**How the biaxial strain in the (001) plane can bring KLaTiO4 (P4/nmm) to a wanted band gap**

At which biaxial strain in the (001) plane does the band gap of KLaTiO4 (P4/nmm) come to 4.15 eV, within 0.01 eV? This question is answered here with HSE06 calculations in VASP. The geometries were not relaxed as part of these calculations, but had been relaxed beforehand with r2SCAN. Only the settings -1.6, -0.8, 0, +0.8 and +1.6 % were available for the runs.

Starting at 0 %, the calculation returns 4.09 eV.

Because the value is too low and the direction is not yet known, the next run was made at +0.8 %, and it gives 4.06 eV.

Drawing a straight line through the last two results, the target would be reached at about -1.60 %. The closest setting available is -1.6 %, and it gives 4.15 eV.

This is close enough to the target of 4.15 eV, so the search ended after three runs.